## Searching among crystals of three elements for a wanted band gap

In this part I wanted to find out which of 14 crystals of three elements has a band gap of 1.895 eV, within 0.200 eV. I calculated the band gap for one candidate at a time with mBJ in VASP. Before these calculations, I had relaxed the crystal structures with PBEsol. The table below lists the mean atomic mass of each candidate, which was already known.

```
candidate,mean atomic mass (u)
SrAu2O4 (I4_1/a),78
CdPO3 (R3),38
RbLiF2 (C2/c),33
ZrTiO4 (I4_1/a),34
PbS2O5 (P2_1/c),44
ZrVS4 (Pc),45
Cs3CuO (P6_3/mmc),96
GaBN2 (P3m1),27
GaIn3O6 (Pm),51
MgCd3Se4 (P-43m),85
NiRuSi2 (P2_1),54
ScTaO4 (P2/c),48
ScInN2 (P-4m2),47
Zn2CdS3 (P3m1),57
```

I chose the next candidate based on earlier results for crystals of three elements, where a higher mean atomic mass usually comes with a smaller band gap.

1. My first calculation was for Zn2CdS3, with a result of 2.970 eV.
2. Because the result was too high, I looked for a higher mean atomic mass and chose SrAu2O4 at 78 u. I got 2.580 eV.
3. The value was too high. I therefore picked MgCd3Se4, with a higher mean atomic mass of 85 u, and got 2.410 eV.
4. Since the result was above the target, I moved to a higher mean atomic mass and tried Cs3CuO (96 u), which gave 1.925 eV.

This crystal is the one I was looking for, so the search ended there.